This study identifies, by calculation, the biaxial strain in its plane required for the film height of SnSeS (single layer) to equal 3.006 Å within 0.006 Å. All runs use SCAN as implemented in VASP. No settings other than 0, +1.2, +2.4 and +4.8 % were included in the calculations.

Starting at +4.8 %, we obtain 2.907 Å. With the extreme setting yielding an insufficient value in the first run, the remaining candidates all lie on a single side. The subsequent calculation at +2.4 % returns 2.978 Å. The last two runs, joined by a straight line, indicate a setting of about +1.5 %. The nearest available choice is +1.2 %, returning 3.007 Å. The result agrees with 3.006 Å to within the tolerance, so the search ends here, after three runs in total.